## Matching a chosen minimum direct gap among crystals that contain silicon: a worked exercise

Problem: which of 9 crystals that contain silicon has a minimum direct gap of 0.34 eV, within 0.07 eV? We calculate the minimum direct gap one candidate at a time, with rSCAN in GPAW. Before these calculations, all structures had been relaxed with PBE.

We already have the mean atomic mass for each crystal. It is shown in the table.

| candidate | mean atomic mass (u) |
|---|---|
| SiGe7 (P3m1) | 67.06 |
| Si4Ge (C2/m) | 36.99 |
| HfSi2SnO8 (Immm) | 40.11 |
| ZrSi2C3 (P6_3mc) | 30.57 |
| Si3Ge (R3m) | 39.22 |
| Si6GeSn (P-42m) | 44.98 |
| Si2Sn (C2/m) | 58.29 |
| SiGe2PbO8 (C2) | 42.38 |
| Si14GePb (P-42m) | 42.06 |

Earlier results give us a guide for crystals that contain silicon. In them, the mean atomic mass and the minimum direct gap mostly move in opposite directions. So a higher mean atomic mass points to a smaller minimum direct gap. The first candidate is Si3Ge. Its minimum direct gap comes out as 1.35 eV. The last result lies above the target. We pick Si6GeSn, since its mean atomic mass of 44.98 u is higher. Its result is 0.33 eV. This lies within the tolerance. The search therefore stops at this crystal.